## Locating the wanted maximum zone-centre phonon frequency without LO shift among crystals of three elements

Which of 11 crystals of three elements has a maximum zone-centre phonon frequency without LO shift of 340.2 cm⁻¹, within 20.0 cm⁻¹? Candidates are calculated one at a time with r2SCAN in VASP 6.6.1. The mean nearest-neighbour distance of every candidate is known from earlier calculations and is listed below.

| candidate | mean nearest-neighbour distance (Å) |
|---|---|
| YScN2 (P4/mmm) | 2.357 |
| AlBAs2 (R3m) | 2.185 |
| GaBAs2 (P-4m2) | 2.217 |
| ScInSn (half-Heusler) | 2.980 |
| BaAlGe (P-6m2) | 2.880 |
| TiCo2Ge (Heusler) | 2.514 |
| Hg2TeSe (R3m) | 2.722 |
| AlGaCo2 (Heusler) | 2.452 |
| Cd5Se2S3 (R3m) | 2.568 |
| Al3InP4 (I-42m) | 2.389 |
| K2CaF4 (I4/mmm) | 2.298 |

Within crystals of three elements, candidates with a larger mean nearest-neighbour distance have mostly shown a lower maximum zone-centre phonon frequency without LO shift in earlier results, which directs the selection. The first candidate is AlBAs2, with a maximum zone-centre phonon frequency without LO shift of 638.0 cm⁻¹. Next, with a larger mean nearest-neighbour distance: Hg2TeSe (2.722 Å), giving 158.3 cm⁻¹. A straight line through the last two results puts the target at a mean nearest-neighbour distance of about 2.518 Å. Of the remaining candidates, TiCo2Ge comes nearest (2.514 Å) and gives 268.8 cm⁻¹. The linear estimate from the last two results is a mean nearest-neighbour distance of about 2.380 Å. The closest candidate left is Al3InP4, at 2.389 Å, which gives 448.1 cm⁻¹. Linear estimate: mean nearest-neighbour distance of about 2.464 Å. Nearest remaining candidate: AlGaCo2 (2.452 Å), giving 348.3 cm⁻¹. With this crystal the target 340.2 cm⁻¹ is met, and the search ends after five runs.